Which of 17 crystals of space group Cm has an effective electron mass of 0.44 mₑ, within 0.01 mₑ? This is answered by calculating the effective electron mass of one candidate at a time, with PBEsol in GPAW 26.7.0.

The following table collects the band gap of the candidates, as found in earlier calculations.

| candidate | band gap (eV) |
|---|---|
| Mg3Hg3Se4S2 | 0.5 |
| Zn3Cd3Te5S | 0.6 |
| YScIn2N4 | 1.2 |
| Al2In2BAs5 | 0.3 |
| CaGe2Sn3O6 | 1.1 |
| Al4In8SbAsP10 | 0.7 |
| Cd6TeSe2S3 | 0.4 |
| Cd6Te4SeS | 0.5 |
| Al2Ga2Se3S3 | 0.8 |
| Zn3Cd3TeSe3S2 | 0.8 |
| Zn4Be2Te3Se3 | 1.3 |
| Zn3Al3As2PS3 | 1.4 |
| AlIn2As3 | 0.3 |
| Ba3Al2SnO8 | 1.9 |
| Mg3CdO4 | 1.3 |
| Li2HgSnSe3S | 0.9 |
| Ga2AsP | 0.9 |

Earlier results for crystals of space group Cm show that those with a larger band gap mostly have a larger effective electron mass. This guides the choice of candidates.

First, Mg3Hg3Se4S2 is calculated. Its effective electron mass is 0.07 mₑ. The last result is too low, so a crystal with a larger band gap is next: Zn3Al3As2PS3, whose band gap is 1.4 eV. It gives 0.18 mₑ. That is below the target. The next candidate therefore has a larger band gap: Ba3Al2SnO8, at 1.9 eV, which gives 0.44 mₑ. This is the crystal that was looked for, found after three runs.